### Which pressure gives GaP (zinc blende) the wanted density

The density of GaP (zinc blende) is to be brought to 4.11 g/cm³ (tolerance 0.01 g/cm³) by varying the pressure. Each run uses PBE in the unnamed plane-wave code. The calculations can be done at -2, -1, 0, 0.3, 0.7, 1.5, 2.1, 3, 5, 7.5, 10 and 22.5 GPa and at no other settings.

First run at -2 GPa: 3.90 g/cm³. With the value too low, 1.5 GPa is taken next, since pressure raises the density. Obtained: 4.08 g/cm³. Straight-line estimate: 2.08 GPa. Next run at the nearest available setting, 2.1 GPa. Result 4.11 g/cm³. The target was 4.11 g/cm³, and this result is within tolerance. Done.

Runs, in chronological order:

| pressure (GPa) | density (g/cm³) |
|---|---|
| -2 | 3.90 |
| 1.5 | 4.08 |
| 2.1 | 4.11 |